Using GPAW with GLLB-SC, runs at several values of the strain along [110] under uniaxial stress are made until the band gap of InP (zinc blende) is within 0.007 eV of 1.036 eV. Before these calculations, all structures had been relaxed with PBE. Runs are available only at the following settings: -3, -2, -1 and 0 %.

A first run at −2 % yields 1.090 eV. That is too high. One run does not show which way to go, so a second run follows at 0 %. It gives 1.169 eV. A linear estimate from the last two runs points to about −3.4 %. The run is made at −3 %, the nearest available setting, and yields 1.035 eV. That is within the tolerance of the target, so the search ends after three runs in total.